For Si (diamond), the task is to tune the thickness of a hydrogen-capped film with (001) faces until the minimum direct gap is 2.0 eV, within 0.1 eV. Each setting is calculated with LDA in CP2K. The setup allows runs at 5.4, 8.2, 10.9 and 13.6 Å only, and nothing in between.

Our first calculation was done at 10.9 Å. It gives 1.1 eV. Too low, and with one run we do not know in which direction to change the setting. The second run, at 13.6 Å, gives 1.0 eV.

That moved away from the target, so we turned around and ran 5.4 Å, which gives 2.0 eV. This result is inside the tolerance, so the search is complete.